For ZrCo6Si3Ge3 (P-6m2), we want the strain along [1-100] under uniaxial stress at which its density equals 7.414 g/cm³ within 0.005 g/cm³. Runs with MACE-MPA-0 in MACE settle this. Only the settings -0.8, 0, +0.8 and +1.6 % were available for the calculations.

At 0 %, the first calculation gives 7.477 g/cm³.

The value so far is too high. Since stretching a crystal usually lowers its density, the next setting should lie on the side that corrects this, so we try +1.6 %, which gives 7.414 g/cm³. With this result inside the tolerance, we can stop the search.